The task is to find, among 11 films that contain aluminium, a crystal whose band gap is 2.18 eV to within 0.10 eV. The band gap is computed with r2SCAN in VASP, one crystal after another.

Earlier calculations give the mean nearest-neighbour distance of each candidate, as listed in the table below.

| candidate | crystal structure | film | mean nearest-neighbour distance (Å) |
|---|---|---|---|
| TaAlO4(110) | I4_1md | 6.9 Å | 1.87 |
| Sr2AlPd2(100) | Fdd2 | 7.7 Å | 2.73 |
| Al2Ga3Sb5(100) | Imm2 | 4.3 Å | 2.61 |
| Al4SbAs3(010) | Cm | 4.1 Å | 2.42 |
| NbAlNi2(110) | Heusler | 4.2 Å | 2.42 |
| Al2CO(11-20) | P-6m2 | 5.2 Å | 1.92 |
| AlGa4Sb2As3(11-20) | R3m | 6.2 Å | 2.51 |
| Al3Ru2(001) | I4/mmm | 14.3 Å | 2.52 |
| ZrAlNi(10-10) | P-62m | 5.9 Å | 2.52 |
| AlGaInAs3(010) | Imm2 | 6.2 Å | 2.49 |
| Al3Ga2P5(010) | Cm | 3.9 Å | 2.28 |

For films that contain aluminium, earlier results suggest a simple rule: a larger mean nearest-neighbour distance usually means a smaller band gap. We let this rule steer the search. Starting with Al2Ga3Sb5(100), we find a band gap of 1.40 eV. As the value falls short of the target, the next candidate is chosen with a smaller mean nearest-neighbour distance. This is Al4SbAs3(010) (2.42 Å), which yields 2.15 eV. That makes it the crystal we set out to find.